# Target shear modulus within crystals of space group P3m1 that contain nitrogen: candidate search

From 12 crystals of space group P3m1 that contain nitrogen, a crystal with a shear modulus of 60.4 GPa, within 3.0 GPa, is to be found. Candidates are calculated singly with PBEsol in VASP 6.6.1. Earlier calculations give the following values of formation energy for the candidates.

| candidate | formation energy (eV/atom) |
|---|---|
| YAlInN3 | −0.88 |
| AlGa2N3 | −0.92 |
| Al2BN3 | −1.16 |
| TiTa3N2 | −1.11 |
| Al2GaAsN2 | −0.67 |
| GaIn2N3 | −0.15 |
| In2PN | 0.06 |
| Al2InPN2 | −0.48 |
| MgTiAlInN4 | −0.83 |
| HfMoN | −0.94 |
| HfNbMo2N4 | −0.97 |
| InB2N3 | −0.23 |

Among crystals of space group P3m1 that contain nitrogen, a higher formation energy has mostly been found together with a lower shear modulus in earlier calculations, and the search is guided accordingly.

The search starts with HfMoN, for which 128.2 GPa is obtained. This is too high, so a crystal with a higher formation energy is taken next: InB2N3, with −0.23 eV/atom. It gives 108.1 GPa. The result is too high. In2PN, whose formation energy is higher at 0.06 eV/atom, follows and gives 30.9 GPa. A linear estimate from the last two results places the target near a formation energy of −0.05 eV/atom. The closest remaining candidate, GaIn2N3 at −0.15 eV/atom, yields 60.9 GPa. This matches 60.4 GPa within the tolerance, so the search is concluded with this crystal.